**SiC (zinc blende): strain along [110] under uniaxial stress required for a target band gap**

The band gap of SiC (zinc blende) is to be brought to 0.980 eV (tolerance 0.020 eV) by varying the strain along [110] under uniaxial stress. Each run uses PBEsol in VASP 6.6.1. Available settings for the runs: 0, +1, +2 and +3 %. No other values can be run.

Run 1, at 0 %, gives 1.235 eV. The starting setting was the end of the available range, and its value was too high. The search can move in one direction only. Next: +2 %, giving 1.045 eV.

From a linear estimate through the last two points, the target lies at about +2.7 %. The nearest setting available is +3 %, which gives 0.943 eV. Between +2 % and +3 % there is no further setting, and the target 0.980 eV lies between their results without either being within tolerance. Nearest result: 0.943 eV, from +3 %. Estimated crossing by straight line: about +2.6 %.